At which biaxial strain in the (010) plane does the density of PtMo (Pmma) reach 16.52 g/cm³, within 0.03 g/cm³? MEAM calculations in LAMMPS 22 Jul 2025 answer this. The available settings are -2.4, -1.6, -0.8 and 0 %, and no others.

We start at -1.6 % and obtain 16.75 g/cm³. The value so far is too high. Since stretching a crystal usually lowers its density, the next setting is -0.8 %, which gives 16.53 g/cm³. That meets the target 16.52 g/cm³ within the tolerance. Search complete after two runs.